We searched for the strain along [100] under uniaxial stress that gave WMo3O12 (Pm) a band gap of 1.450 eV, within 0.050 eV. The calculations used PBEsol in CP2K 2026.2. A prior relaxation with rev-vdW-DF2 supplied the crystal structures. The available settings were -2.4, -1.2, 0, +1.2 and +2.4 %. No others could be used.

We started at 0 %. The result was 1.234 eV. The result fell short. We needed a second point, so we ran at -1.2 %. The value was 0.958 eV.

Fitting a straight line to the last two points gave about +0.9 %. At +1.2 %, the nearest available setting, the value was 1.478 eV. That met the tolerance. The search was over after three runs.